### Selection of a crystal with a target longitudinal speed of sound from crystals that contain ruthenium

To find which of 8 crystals that contain ruthenium has a longitudinal speed of sound of 6.3 km/s within 0.1 km/s, calculations with PBE in GPAW were carried out candidate by candidate.

Values of the volume per atom, obtained in earlier calculations, are available for all candidates and are listed below.

| candidate | structure | volume per atom (Å³) |
|---|---|---|
| Ru2SiGe | P2_1 | 13.96 |
| RuGe | CsCl type | 13.96 |
| YRuBi | half-Heusler | 24.60 |
| NbRuSb | half-Heusler | 19.66 |
| BaCuRuAs2 | I-4m2 | 21.74 |
| Al2CoRu | P4/mmm | 12.72 |
| CoRu2W | P4/mmm | 13.48 |
| AlRu | CsCl type | 13.60 |

For crystals that contain ruthenium, earlier results indicate that the longitudinal speed of sound is mostly lower where the volume per atom is larger. This was taken into account when the candidates were chosen.

First, Ru2SiGe was calculated, yielding a longitudinal speed of sound of 5.8 km/s. This result is too low, so a candidate with a smaller volume per atom was taken next: Al2CoRu, with a volume per atom of 12.72 Å³. It gave 6.9 km/s. According to a linear estimate, a volume per atom of about 13.40 Å³ is required. The nearest candidate left is CoRu2W, at 13.48 Å³, which gave 6.1 km/s. The search for a crystal with a target of 6.3 km/s ended without success. It was inferred from the results and from the guiding rule that the volume per atom of such a crystal should lie between 12.72 Å³ and 13.48 Å³. No untried candidate was available in this range, and the closest result recorded was CoRu2W's, at 6.1 km/s.